This page follows a search among 9 crystals that contain lead for an effective electron mass of 0.32 mₑ, within 0.05 mₑ. Each candidate gets its own PBE calculation in Quantum ESPRESSO 7.5.

Earlier calculations give the band gap for every candidate, as the following table shows.

| candidate | band gap (eV) |
|---|---|
| ZnPbTe2 (P3m1) | 0.532 |
| BaPbO2 (P4/mmm) | 0.753 |
| KPbCO3F (P-6m2) | 3.205 |
| Ba3PbS2O10 (Cm) | 3.461 |
| HfSn2Pb3O9 (P4/mmm) | 1.679 |
| CaSn2PbO6 (P4/mmm) | 1.217 |
| Sr2Hf3PbO9 (P4/mmm) | 3.087 |
| GePb2SeS2 (P3m1) | 0.502 |
| W2Pb6Br3ClO10 (Amm2) | 2.504 |

The choice of candidates follows earlier results for crystals that contain lead, in which those with a larger band gap mostly show a larger effective electron mass. We start with CaSn2PbO6, which gives 0.22 mₑ. This is too low, so we move to a crystal with a larger band gap: W2Pb6Br3ClO10, with 2.504 eV. It gives 1.60 mₑ. The result is too high. Next comes HfSn2Pb3O9, whose band gap is smaller at 1.679 eV, and it yields 0.32 mₑ. This is the crystal we look for, and no further candidates are needed.